We search 16 point defects in crystals that contain indium for a maximum gap near the Fermi level of 3.449 eV, within 0.100 eV. Each candidate is calculated in turn with r2SCAN in the unnamed plane-wave code.

Earlier calculations provide the distance to the site's neighbours for all candidates. They are listed here.

| candidate | crystal structure | defect | mean distance to neighbours (Å) |
|---|---|---|---|
| Y2ScInN4 | I-4m2 | Ti-doped, cell of 32 atoms | 2.2202 |
| ZnInAsSe | R3m | Cd-doped, cell of 28 atoms | 2.6832 |
| GaIn3AsP3 | Cm | Zn-doped, cell of 32 atoms | 2.4071 |
| InBO3 | R-3c | Si-doped, cell of 40 atoms | 1.5982 |
| NbInO4 | P2/c | Ga-doped, cell of 24 atoms | 2.0369 |
| Ga4In2As3P3 | P1 | Si-doped, cell of 36 atoms | 2.3689 |
| In3AsP2 | Cm | 5.56% Ru | 2.3117 |
| In2Si2O7 | C2/m | H-doped, cell of 44 atoms | 1.4968 |
| AlGaIn2P4 | Pm | 6.25% Si | 2.4870 |
| InSb | zinc blende | Li-doped, cell of 32 atoms | 2.6901 |
| Sc4In3N7 | C2/m | 16.7% Pb | 2.4204 |
| ScAl2InN4 | I-4 | Sn-doped, cell of 32 atoms | 2.1449 |
| Ga5InN6 | P3m1 | Si-doped, cell of 36 atoms | 1.7888 |
| ScInCdO4 | R3m | Zr-doped, cell of 28 atoms | 2.1837 |
| CuInS2 | I-42d | W-doped, cell of 40 atoms | 2.3123 |
| Al2InSb3 | Cm | Zn-doped, cell of 24 atoms | 2.6519 |

Earlier data on point defects in crystals that contain indium show a trend. A larger distance to the site's neighbours mostly comes with a smaller maximum gap near the Fermi level.

Sn-doped ScAl2InN4 is calculated first. The maximum gap near the Fermi level is 2.446 eV. This is too low. A crystal with a smaller distance to the site's neighbours is next: Si-doped Ga5InN6, with 1.7888 Å. It gives 0.708 eV. Contrary to the rule of thumb, the result for Si-doped Ga5InN6 moved away from the target. The distance to the site's neighbours is not the only factor here. We go on. To bring the value up, a crystal with a smaller distance to the site's neighbours is chosen. This is H-doped In2Si2O7 (1.4968 Å), which gives 3.505 eV. This crystal is the one that was looked for.